### Data on Al4NiPt3 (R3): volume per atom versus biaxial strain in the (0001) plane

The aim here is to find the biaxial strain in the (0001) plane at which the volume per atom of Al4NiPt3 (R3) reaches 13.854 Å³ within 0.010 Å³, using PBEsol calculations in the unnamed code. Runs are available at -0.5, 0, +0.5 and +1 % and at no other settings, which means the setting in question can only be one of these.

At 0 %, the first value obtained is 13.897 Å³.

It is known that stretching a crystal usually gives it more volume. With the current value too high, this pointed the search toward -0.5 %, and the run there gave 13.823 Å³.

Here the search stops short of success: the target 13.854 Å³ lies between the results for -0.5 % and 0 %, with no setting in between, and neither result is within the tolerance. The closer one is -0.5 %, at 13.823 Å³, and linear interpolation suggests about -0.29 %.